Candidates: 10 films with (10-10) faces. Wanted: an electron affinity of 3.462 eV, tolerance 0.070 eV. The electron affinity is computed candidate by candidate with PBE in ABINIT.

Table of band gaps, one per candidate, from earlier calculations:

| candidate | crystal structure | film | band gap (eV) |
|---|---|---|---|
| GaN(10-10) | wurtzite | 5.6 Å | 1.79 |
| Hg2SeS(10-10) | P6_3mc | 3.8 Å | 0.53 |
| MgTe(10-10) | wurtzite | 16.0 Å | 2.40 |
| Al5GaN6(10-10) | P31m | 9.4 Å | 2.76 |
| BN(10-10) | wurtzite | 6.6 Å | 4.47 |
| Sc2InN3(10-10) | P-3m1 | 8.5 Å | 0.29 |
| K3I2Br(10-10) | P-3m1 | 4.3 Å | 2.94 |
| SiC(10-10) | wurtzite | 10.7 Å, H-capped | 2.77 |
| AlN(10-10) | wurtzite | 8.1 Å | 2.52 |
| ZrSiC2(10-10) | P6_3mc | 8.8 Å | 0.47 |

The search relies on earlier results for films with (10-10) faces. In these, the electron affinity is mostly smaller where the band gap is larger. AlN(10-10) is calculated first. It gives 3.107 eV. Too low. So the next pick has a smaller band gap. GaN(10-10), with 1.79 eV, gives 3.924 eV. The two latest results on a straight line point to a band gap near 2.20 eV. Of the remaining crystals, MgTe(10-10) is closest, with 2.40 eV. It gives 3.416 eV. This is the crystal that was looked for. The search ends here.